To find the biaxial strain in the (010) plane giving NiAg2Pd (Pmmm) a Fermi velocity of 2.97 ×10⁵ m/s (tolerance 0.01 ×10⁵ m/s), a series of RPBE calculations was carried out in VASP. Runs can be carried out at -0.8, 0, +0.8 and +1.6 %, and nowhere in between.

At 0 %, the first calculation gives 3.04 ×10⁵ m/s. The result exceeds the target, and a second point is needed to see which way to go. At +0.8 % the value is 2.97 ×10⁵ m/s. The result is within the tolerance, and no further runs are needed.